This search goes through 17 crystals of space group P3m1 to find one with an elastic constant C33 of 455.90 GPa within 20.00 GPa. The calculations use PET-OMat-S in UPET, one crystal at a time. For each candidate, the volume per atom is already known from previous calculations. The values are:

```
candidate    volume per atom (Å³)
Al4AsP3                     21.51
Al3CoNiIr                   12.62
Zn6TeSe5                    24.61
Ga3As2P                     22.81
Ni2CuIr3                    13.16
TaNbWC3                     11.05
KNaNbSe2                    27.38
NbSi3C4                     11.47
CoAgAu4Sn6                  22.60
VTlSnC                      21.14
In2AsP                      28.04
Cd2AsCl                     31.23
Hf3W3CN5                    11.06
Zr3Al2W3C4                  13.86
Co2RuMo3Si3                 15.07
Al3NiIrRu                   13.12
Cd2Hg2SeS3                  27.50
```

In earlier results for crystals of space group P3m1, crystals with a larger volume per atom were mostly found to have a lower elastic constant C33. This is taken into account when selecting the next candidate.

The search begins with Co2RuMo3Si3. Its calculated elastic constant C33 is 286.14 GPa. To bring the value up, we go to a smaller volume per atom. The candidate TaNbWC3, at 11.05 Å³, gives 475.61 GPa. This crystal is the one sought, and the search ends with two runs in total.